### Search over share of S replaced by O for a given volume per atom of KYS2 (R-3m)

This search varies the share of S replaced by O for KYS2 (R-3m). The target volume per atom is 24.312 Å³, within 0.500 Å³. Each run is a calculation with MACE-MPA-0 in MACE. The available settings are 0, 25, 50, 75 and 100 %. No other setting can be run.

The first run, at 0 %, gives 26.308 Å³.
The value from the first run is too high. That run used an extreme setting, so only one direction is left. We take 50 % next. The result is 22.470 Å³.
Drawing a straight line through the last two results points to about 26 %. The next run is at 25 %, the nearest possible. It gives 24.321 Å³.
The result is close enough to the target. No further run is needed.